### Reaching a set bulk modulus in BP (zinc blende) by adjusting the pressure

For BP (zinc blende), the pressure is varied until the bulk modulus reaches 203.7 GPa within 4.0 GPa. Each run is a PBEsol calculation in Quantum ESPRESSO. Results are available for 0, 5, 10 and 20 GPa, and nowhere in between.

First, at 0 GPa: 169.3 GPa. With the first run at an extreme setting and a result below the target, there is no room to go further out. The search continues with 10 GPa and obtains 205.9 GPa.

This is within the tolerance, so the search ends here. Interpolated between the runs, 9.40 GPa is roughly where exactly 203.7 GPa would be reached.